Among 9 crystals that contain aluminium, the crystal with a maximum atomic spin moment of 2.77 μB, within 0.20 μB, was searched for by calculating candidates individually with PBE+U in VASP 6.6.1.

For reference, the previously calculated volume per atom of each candidate is given in the table.

| candidate | structure | volume per atom (Å³) |
|---|---|---|
| EuAl9Fe3 | C2/m | 15.5 |
| Eu2AlSi | C2/c | 27.6 |
| EuAl6Cu6 | C2/m | 15.1 |
| ZnCrAlO4 | Imma | 10.3 |
| Eu3Al4Ni4 | I-43m | 19.4 |
| Cs2Cr2Al2O7 | Imm2 | 19.4 |
| GdAl2Rh4Ge4 | I-42m | 17.9 |
| Al6Co2B4O17 | Cm | 11.4 |
| Gd2Al12Pt | P4/nbm | 19.5 |

In previous work on crystals that contain aluminium, crystals with a larger volume per atom were found for the most part to have a larger maximum atomic spin moment. This observation informed the order in which candidates were examined.

The first candidate, Gd2Al12Pt, gave a maximum atomic spin moment of 6.93 μB. The result lies above the target. The next candidate, ZnCrAlO4, has a smaller volume per atom (10.3 Å³) and gave 2.94 μB. This crystal thus satisfies the target of 2.77 μB and concludes the search.